Dependence of the mean nearest-neighbour distance of Zn2AsBr (P2) on biaxial strain in the (001) plane

The question is at which biaxial strain in the (001) plane the mean nearest-neighbour distance of Zn2AsBr (P2) comes to 2.3965 Å to within 0.0006 Å. It is answered by calculations with PET-MAD-S 1.6+D3(BJ) in UPET. No setting other than -1.6, -0.8, 0, +0.8 and +1.6 % can be used in the runs.

An initial run at -1.6 % returns 2.3887 Å. At this stage the result is too low, and stretching a crystal usually moves its atoms apart. Setting 0 % is therefore run next. It gives 2.3950 Å. The step went in the right direction but not far enough, so the next run is at +0.8 %, further on. It gives 2.3979 Å. No setting meets the tolerance. The target of 2.3965 Å lies between the results for the neighbouring settings 0 % and +0.8 %, but neither result is close enough. The nearer is +0.8 %, with 2.3979 Å. A straight line between the two results reaches the target at about +0.41 %.

All calculations performed are summarised in the following table, in chronological order.

| strain (%) | mean nearest-neighbour distance (Å) |
|---|---|
| -1.6 | 2.3887 |
| 0 | 2.3950 |
| 0.8 | 2.3979 |